## Tuning the Young's modulus of BeS (zinc blende) by strain along [111] under uniaxial stress

Find the strain along [111] under uniaxial stress at which BeS (zinc blende) has a Young's modulus of 166.0 GPa, within 0.5 GPa. The runs use PBEsol in Quantum ESPRESSO. Runs are possible only at -3, -1.5, 0, +1.5 and +3 %.

Run 1, at 0 %, gives 162.1 GPa. The value is below the target, but one point gives no direction. A second run at +1.5 % gives 159.3 GPa.

A linear estimate gives about -2.1 %. The nearest setting that can be run is -1.5 %. It gives 164.7 GPa. Right direction, but not far enough. Going on to -3 % gives 167.0 GPa. The target 166.0 GPa falls between the results for the adjacent settings -3 % and -1.5 %, and neither lies within the tolerance. The closest result is 167.0 GPa, for -3 %. A linear estimate gives about -2.3 %.